A target electron affinity among films that contain oxygen

Which of 11 films that contain oxygen has an electron affinity of 6.946 eV, within 0.200 eV? Calculations with LDA in Quantum ESPRESSO 7.5, one candidate at a time, can find out. The structures themselves come from an earlier relaxation with PBEsol. Earlier calculations already give the band gap of each candidate, as the table shows.

```
candidate,crystal structure,film,band gap (eV)
Nb2O5(100),C2/m,19.3 Å,1.3
LaYO3(11-20),P3m1,7.6 Å,2.9
TiO2(110),rutile,13.0 Å,2.0
CsSbO2(001),C2/c,9.4 Å,2.3
SnO2(110),rutile,16.8 Å,0.7
NbNO(001),P2_1/c,10.2 Å,1.5
SiO2(0001),P3_121,10.9 Å,3.7
YOF(0001),R-3m,6.3 Å,4.7
TaInO4(010),P2/c,17.4 Å,3.1
ZrHfO4(001),–,"8 Å, O at the surface",3.3
NaHO(110),P2_1/m,9.4 Å,2.8
```

Guided by earlier results for films that contain oxygen, the search relies on the finding that those with a larger band gap mostly show a smaller electron affinity. A calculation for Nb2O5(100) opens the search and yields 4.856 eV. Since the value is below the target, SnO2(110) follows, its band gap of 0.7 eV being smaller. It returns 7.028 eV. That matches the target of 6.946 eV, so this crystal is the one sought.